Among 13 films with (010) faces that contain nitrogen, one with an ionisation energy of 6.12 eV within 0.10 eV is sought. Candidates are calculated one after another using LDA in CP2K 2026.2. The crystal structures were relaxed beforehand with PBEsol.

The table below lists the band gap of each candidate, taken from earlier calculations.

\begin{tabular}{lrrr}
\hline
candidate & crystal structure & film & band gap (eV) \\
\hline
GaAl3N4(010) & Cm & 6.3 Å & 2.6 \\
Al2In2AsN3(010) & Cm & 5.3 Å & 0.5 \\
Si2N2O(010) & Cmc2\_1 & 11.0 Å & 3.4 \\
Sc3AlN4(010) & C2/m & 7.7 Å & 0.5 \\
Ga3AlN4(010) & Cm & 6.3 Å & 2.1 \\
AlBN2(010) & Pmc2\_1 & 10.0 Å & 2.1 \\
ZnGeN2(010) & P2\_1/c & 6.4 Å & 1.6 \\
TiSiN2O(010) & Cc & 5.8 Å & 1.9 \\
Al3InN4(010) & Cm & 8.0 Å & 1.6 \\
ScGa2InN4(010) & – & 12 Å, Sc at the surface & 1.0 \\
B2AsN(010) & C2/m & 6.6 Å & 0.4 \\
Sc2InN3(010) & Immm & 6.8 Å & 1.1 \\
GaInN2(010) & Cm & 15.1 Å & 0.8 \\
\hline
\end{tabular}

In earlier work on films with (010) faces that contain nitrogen, crystals with a larger band gap were mostly found to have a higher ionisation energy. The search uses this tendency to select candidates. Al2In2AsN3(010) is taken first and gives 5.27 eV. This is too low, so a crystal with a larger band gap is taken next: Sc2InN3(010), whose band gap is 1.1 eV. It gives 4.45 eV. Contrary to the guide, the result for Sc2InN3(010) lies further from the target. The band gap alone does not decide the outcome, so the search proceeds. A result below the target calls for a crystal with a larger band gap. The next candidate, GaAl3N4(010) (2.6 eV), gives 6.12 eV. The result matches the target of 6.12 eV within the tolerance, so this is the crystal that was looked for.